At which strain along [010] under uniaxial stress does the volume per atom of HfSiGe2N4O2 (P1) come to 14.612 Å³, within 0.009 Å³? The following runs with PET-OMAD-S in UPET 0.3.1 settle this. In this workflow the setting can take the values -1, 0, +1 and +2 % and nothing in between.

Our first setting is 0 %. The result is 14.710 Å³. The next run uses -1 %. It was chosen because the value so far is too high and because stretching a crystal usually gives it more volume. The result is 14.611 Å³. This meets the target within the tolerance, and the search is complete after two runs. Interpolating between the runs, the value would be exactly 14.612 Å³ at about -0.99 %.